So for In4AsP3 (P-43m), we're looking for the share of P replaced by N where the mean nearest-neighbour distance comes out at 2.335 Å, within 0.010 Å. The runs are PBEsol, done in GPAW 26.7.0. We can't pick any setting we like. We can run at 0, 33.3, 66.7 and 100 %, and only there.

Let's begin at 0 %. We get 2.559 Å. The first run used the extreme setting. Its value came out too high. That leaves one direction. We try 66.7 % and get 2.306 Å. Now we've bracketed it. The answer is somewhere between 0 % and 66.7 %. Next run: 33.3 %. Result: 2.356 Å. We cannot meet the target of 2.335 Å with any setting. The two neighbours 33.3 % and 66.7 % bracket it. Each one misses. The closer one is 33.3 %, at 2.356 Å. Straight-line interpolation gives about 47 %.